We searched for the biaxial strain in the (001) plane that brought the strain normal to the plane of Ti3PdSi4 (Pm) to -2.540 %, within 0.300 %, using PBEsol calculations performed with CP2K 2026.2. The grid of settings comprised -2, -1, +1 and +2 % only.

The search began at +1 %, where the value was -1.410 %.

The run so far had given a value that was too high. The next setting, +2 %, was taken on the side indicated because a crystal that is stretched in a plane usually gets thinner across it. It yielded -2.707 %.

The result met the target of -2.540 % within the tolerance, so no further runs were made.